For TaVO5 (P2/m), we search for the pressure that brings the lattice parameter a to 6.2780 Å within 0.0200 Å. Each run is a PBEsol calculation in VASP. Keep in mind that calculations can be run only at 0, 5, 10 and 15 GPa, so the answer has to be one of these settings.

At 0 GPa, the first calculation gives 6.5185 Å. The result so far is too high, and pressure usually shortens the lattice parameters. On that basis the search continues with 5 GPa, which returns 6.3270 Å. The last step went the right way but not far enough, so we go on to 15 GPa. It gives 6.1264 Å. With the target between the values at 5 GPa and 15 GPa, we choose 10 GPa next and obtain 6.2101 Å. Between the neighbouring settings 5 GPa and 10 GPa the result crosses the target of 6.2780 Å, but neither run is within the tolerance. We therefore report the closer one, 5 GPa, with 6.3270 Å. A straight line through the two results suggests the target lies at about 7.1 GPa.

The following table gathers the runs described so far, in the sequence in which they were made.

| pressure (GPa) | a (Å) |
|---|---|
| 0 | 6.5185 |
| 5 | 6.3270 |
| 15 | 6.1264 |
| 10 | 6.2101 |